The question for CaZr2PbO6 (Amm2) is at which pressure its band gap reaches 3.249 eV, within 0.020 eV. I am answering it with RPBE calculations in GPAW. Before these calculations, the structures had been relaxed with PBEsol. Runs are possible only at 0, 4, 8 and 16 GPa, so the answer has to come from these settings.

I started at 0 GPa, which gives 3.318 eV. Since the first value, taken at one end of the available settings, was too high, the remaining candidates all lie on a single side. Next comes 8 GPa, and it gives 3.101 eV. Drawing a straight line through the last two results, I estimate the target at roughly 2.5 GPa. I ran the closest available setting, 4 GPa, and got 3.202 eV. I found no setting that works. The target of 3.249 eV falls between the results for 0 GPa and 4 GPa, and there is no available setting between these two. Both results miss the tolerance. The closest is 4 GPa, at 3.202 eV. Interpolating linearly, I estimate that the target would be reached at about 2.4 GPa.